I searched for the strain along [0001] under uniaxial stress that gives GeC (R-3m) a volume per atom of 13.00 Å³, accepting a deviation of 0.02 Å³. All runs used RPBE with VASP. Calculations can only be run at the following settings: -1.2, 0, +1.2 and +2.4 %.

At 0 %, the calculation gives 12.86 Å³. At this point the result is too low. It is known that stretching a crystal usually gives it more volume, so the search moves to +2.4 %. This gives 13.14 Å³. Drawing a straight line through the two most recent points puts the target near +1.2 %, so the next run is at +1.2 %, the closest setting available, and it yields 13.00 Å³. This meets the target within the tolerance. The search is complete after three runs.